So here's the problem: for Bi6Te5Se (P3m1), what share of Bi replaced by Sb gives a lattice parameter a of 4.29 Å, to within 0.01 Å? We'll work it out with LDA calculations in CP2K. We can only run the calculation at a fixed set of settings, namely 0, 16.7, 66.7, 83.3 and 100 %.

So first we try 83.3 %. That gives 4.27 Å. We're below the target, and from one run we can't see which way to go. The next run, at 100 %, gives 4.25 Å. Using a straight line through the two latest runs, we'd expect the target at about 67 %. We run the nearest setting, 66.7 %, and get 4.29 Å. Since this is within the tolerance of the target value, there is no need for another run.